### Search for a given minimum direct gap in crystals that contain phosphorus

Which of 9 crystals that contain phosphorus reaches a minimum direct gap of 1.183 eV, within 0.060 eV? rVV10 calculations in VASP test one candidate at a time. All crystal structures had been relaxed with another method, PBEsol, before these runs. Known mean atomic mass of the candidates:

\begin{tabular}{lr}
\hline
candidate & mean atomic mass (u) \\
\hline
Al6SbAsP4 (Cm) & 40.21 \\
B2PN (I-42d) & 16.65 \\
AlGaIn2P4 (I-4) & 56.28 \\
Al4GaP5 (R3m) & 33.25 \\
Ga6SbAsP4 (Cm) & 61.58 \\
AlGaIn4P6 (Cm) & 61.82 \\
PdP2 (C2/c) & 56.12 \\
Ga3AsP2 (Imm2) & 57.67 \\
Al3AsP2 (Imm2) & 36.30 \\
\hline
\end{tabular}

Among crystals that contain phosphorus, those whose mean atomic mass is higher have mostly shown a smaller minimum direct gap in earlier results. The search uses this as a guide.

First candidate: Al3AsP2, with a minimum direct gap of 1.593 eV. This is too high. The next candidate should have a higher mean atomic mass. Al6SbAsP4, at 40.21 u, gives 1.145 eV. This crystal fits the target, so the search stops here.